Among 10 crystals that contain oxygen, we looked for a crystal whose refractive index came to 2.51, to within 0.03, running PBEsol in VASP 6.6.1 for one candidate at a time.

Earlier calculations had already given us the band gap of all the candidates. They are listed here.

| candidate | structure | band gap (eV) |
|---|---|---|
| TiSiO4 | I-4m2 | 2.13 |
| B2O3 | Cmc2_1 | 8.37 |
| NaTiSnBiO6 | R3 | 2.28 |
| Na2CrO4 | Cmcm | 2.75 |
| Ba2CaMoO6 | I4/m | 2.24 |
| SrTiO3 | I4/mcm | 1.92 |
| Hf3TiO8 | I-42m | 3.37 |
| TiPbSO2 | P4mm | 0.87 |
| HfGe2SnO8 | I-4m2 | 2.37 |
| SrHfO3 | Imma | 3.98 |

We relied on a trend from earlier results for crystals that contain oxygen: a larger band gap mostly came with a lower refractive index.

We started with SrHfO3, which gave 2.11.

To bring the value up, the next pick had a smaller band gap. It was TiSiO4, whose band gap was 2.13 eV, and the result was 2.24.

The value was too low. Next came TiPbSO2, a crystal with a smaller band gap (0.87 eV), and it gave 3.00.

We drew a straight line through the last two points, which hit the target at a band gap of about 1.68 eV. The closest remaining candidate was SrTiO3 (1.92 eV), and it came out at 2.52.

This was the crystal we wanted, so we stopped there.